Aim: find the biaxial strain in the (0001) plane at which Mg2ZnO3 (P-3m1) has a band gap of 5.04 eV, within 0.01 eV. Calculations with HSE06@PBE in GPAW. The structures used here were first relaxed with PBEsol. Settings that can be run are limited to -2.4, -1.6, -0.8 and 0 %.

First run at 0 %: 4.97 eV. The starting setting was the end of the available range, and its value was too low. The search can move in one direction only. Next: −1.6 %, giving 5.10 eV. The last two runs, joined by a straight line, put the target near −0.86 %. At −0.8 %, the nearest setting, the result is 5.04 eV. That meets the target 5.04 eV within tolerance. Search stopped after three runs.